### Strain along [001] under uniaxial stress and the volume per atom of ZnSiS3 (Cc)

Search for the strain along [001] under uniaxial stress that brings the volume per atom of ZnSiS3 (Cc) to 20.22 Å³, within 0.02 Å³. The values are calculated with PBEsol in VASP 6.6.1. The set of possible settings is fixed. It consists of -1.5, 0, +1.5 and +3 %.

First run: 0 %, giving 20.33 Å³. Because stretching a crystal usually gives it more volume and the current value is too high, the next setting to try is -1.5 %. This yields 20.22 Å³. That meets the tolerance, and the search stops after two runs.